At which strain along [0001] under uniaxial stress does the uniaxial stress of HfTa5C6 (P-3m1) come to 10.9 GPa, within 1.0 GPa? We determine this with PBEsol in VASP 6.6.1. Only the settings -2.4, -1.2, +1.2 and +2.4 % are open to calculation.

The first run, at -1.2 %, gives -5.9 GPa. The value so far is too low. Since more stretching needs more tensile stress, the next run moves to +1.2 %, which gives 5.8 GPa. A straight line through the last two runs reaches the target at about +2.2 %. The nearest available setting is +2.4 %, and it gives 11.1 GPa. With this value inside the tolerance, no further run is needed.